## A screen of crystals of the CdI2 type for a target volume per atom

The question is which of 14 crystals of the CdI2 type has a volume per atom of 25.6 Å³, within 0.5 Å³. The volume per atom is calculated for one candidate at a time with PBEsol in ABINIT 10.8.3.

The following table lists each candidate with its mean atomic mass.

| candidate | mean atomic mass (u) |
|---|---|
| TiS2 | 37 |
| ZrS2 | 52 |
| NbTe2 | 116 |
| HfS2 | 81 |
| SnSe2 | 92 |
| Ti2O | 37 |
| HfTe2 | 145 |
| TaSe2 | 113 |
| VSe2 | 70 |
| PbI2 | 154 |
| SnS2 | 61 |
| TaS2 | 82 |
| MgBr2 | 61 |
| PtS2 | 86 |

This search draws on earlier results for crystals of the CdI2 type. In those, the volume per atom was mostly larger when the mean atomic mass was higher. The next candidate is chosen accordingly. The first candidate is SnS2. Its volume per atom comes out as 23.4 Å³. The target is higher. Hence VSe2 is tried, whose mean atomic mass is higher at 70 u. Its value is 19.2 Å³. The step to VSe2 went the wrong way. The rule of thumb does not always hold. The mean atomic mass is one factor among others. A result that is too low calls for a higher mean atomic mass. The candidate TaSe2 has 113 u. It yields 21.3 Å³. This is below the target. The next candidate should have a higher mean atomic mass. The choice is PbI2 (154 u), which gives 41.8 Å³. The linear estimate from the last two results is a mean atomic mass of roughly 122 u. NbTe2, with 116 u, is the closest of those left, and its result is 25.7 Å³. This is the crystal sought. The search stops after five runs.